### Searching crystals of space group Cm that contain carbon for a target density

The aim is to find, among 10 crystals of space group Cm that contain carbon, one with a density of 4.32 g/cm³, within 0.30 g/cm³. Candidates are calculated one by one with PBEsol in GPAW. Known mean atomic masses of the candidates:

| candidate | mean atomic mass (u) |
|---|---|
| ZrHfTa3NbC6 | 81 |
| Ti3Ta4C7 | 68 |
| HfNbC | 94 |
| TaW3C2N2 | 98 |
| SiGe2C3 | 35 |
| Si5Sn2C3 | 41 |
| Si3Sn6C | 81 |
| Si3Ge2C | 40 |
| TaSi4Ge4C | 60 |
| Si4Ge2Pb3C5 | 67 |

The choice draws on earlier results for crystals of space group Cm that contain carbon: there, a higher mean atomic mass usually comes with a higher density. The first candidate is HfNbC, with a density of 10.63 g/cm³. Above the target. Next is TaSi4Ge4C, whose mean atomic mass is lower at 60 u, giving 5.23 g/cm³. A lower mean atomic mass should lower the result, so Si5Sn2C3 (41 u) follows and gives 4.37 g/cm³. This crystal is the one sought, and the search ends.